I search 14 sheets that contain germanium for a band gap of 1.09 eV ± 0.07 eV, calculating one candidate after another with PBE in GPAW.

The table below lists the mean nearest-neighbour distance of every candidate, taken from earlier calculations.

```
candidate     mean nearest-neighbour distance (Å)
CrMoGe2Te6                                 2.6222
Ge8Te5Se3                                  2.6403
Si4Ge2As3P3                                2.3470
GaGe2SbS5                                  2.6144
Si3GeC4                                    1.8013
ZrGeBi2Br2                                 2.8402
GeSnS2                                     2.4869
Cd3GeTeSe2S                                2.7223
Ge6SnPbSe5S3                               2.5372
GeBTe                                      2.1689
GeSnTe4                                    2.8709
Si2Ge4As3P3                                2.3731
GaGeBiSe4                                  2.6365
Ge5Pb3Se5S3                                2.5796
```

Guide for the choice: in earlier results for sheets that contain germanium, crystals with a larger mean nearest-neighbour distance have mostly had a smaller band gap.

1. Starting with Si2Ge4As3P3, I obtain 1.44 eV.
2. Too high. I pick GeSnS2, with a larger mean nearest-neighbour distance of 2.4869 Å, and get 1.46 eV.
3. The result of GeSnS2 moved away from the target, against the rule of thumb, so the mean nearest-neighbour distance is not all that counts. Since the result exceeds the target, the next candidate has a larger mean nearest-neighbour distance. We take CrMoGe2Te6 (2.6222 Å) and find 0.25 eV.
4. From a straight line through the two latest results, the target lies near a mean nearest-neighbour distance of 2.5283 Å. Ge6SnPbSe5S3, with 2.5372 Å, is closest and gives 1.05 eV.

This crystal meets the target, which ends the search after four runs.